Among 13 crystals of space group P4/mmm that contain ruthenium, we want the one that reaches an elastic constant C13 of 141.4 GPa, within 5.0 GPa. We compute the elastic constant C13 with PBEsol in the unnamed code, one crystal after another.

Here is the formation energy for each candidate, taken from earlier calculations.

```
candidate    formation energy (eV/atom)
Al6Cu3PtRu2                       -0.54
Ta2NbRu3                          -0.27
Al3Ni2Ru                          -0.68
Al3Cu2Ru                          -0.42
TaRhRu2                           -0.33
NbRu3Si2                          -0.58
Al5CoRu4                          -0.62
Al2CuRu3                          -0.24
Ru2WMo                             0.06
Al3CuRu2                          -0.57
CoRu                               0.16
Al6Co3PtRu2                       -0.67
AlGaRu2                           -0.48
```

Among crystals of space group P4/mmm that contain ruthenium, a higher formation energy mostly goes with a higher elastic constant C13, judging by earlier results. That guides our choice here. We start with CoRu, and its elastic constant C13 comes out at 224.5 GPa. Too high. We move to a lower formation energy and take Ta2NbRu3, whose formation energy is -0.27 eV/atom. It gives 199.7 GPa. Since we're above the target, we try NbRu3Si2, with its lower formation energy of -0.58 eV/atom. It gives 202.6 GPa. Here NbRu3Si2 pulls us away from the target, contrary to what formation energy suggests. So formation energy is not all that matters, and we continue. Since we're above the target, we try Al3Ni2Ru, with its lower formation energy of -0.68 eV/atom. It gives 124.9 GPa. If we draw a straight line through the last two points, the target sits near a formation energy of -0.66 eV/atom. The closest remaining candidate is Al6Co3PtRu2, at -0.67 eV/atom, and it gives 140.8 GPa. This crystal meets 141.4 GPa, and we need to look no further.